### Solving for the biaxial strain in the (100) plane at which Sr2PtTeO6 (I4/m) reaches a target volume per atom

Task: find the biaxial strain in the (100) plane that brings the volume per atom of Sr2PtTeO6 (I4/m) to 13.799 Å³. The result may deviate by 0.020 Å³. We compute with PBE in VASP 6.6.1. We can run the calculation at -1.5, -0.75, 0, +0.75 and +1.5 %, and at no other setting.

A run at 0 % comes first. It returns 13.885 Å³.
The value so far is too high. We know that stretching a crystal usually gives it more volume. The next setting is therefore -1.5 %. It gives 13.695 Å³.
The linear estimate from the last two runs is about -0.68 %. We run the nearest setting, -0.75 %. The result is 13.791 Å³.
This matches the target of 13.799 Å³ within the tolerance. The search ends after three runs.